In this search, the setting that changes is the pressure, and the goal is a lattice parameter a of 3.885 Å for H5SeC9ClO (P-1), within 0.020 Å. All runs use rVV10 in the unnamed plane-wave code. It helps to keep in mind that the calculations cover just 0, 1, 2 and 4 GPa, and nothing beyond these settings.

Starting at 4 GPa, the calculation returns 3.570 Å. It is known that pressure usually shortens the lattice parameters. Because the result obtained so far is too low, the next run uses 2 GPa, and it yields 3.682 Å. The result has moved toward the target but has not reached it, so we continue to 1 GPa and get 3.760 Å. Following a straight line through the latest two runs leads to roughly -0.6 GPa. At 0 GPa, the closest setting, the value is 3.872 Å. With this, the target of 3.885 Å is met within the tolerance, and no further runs are needed.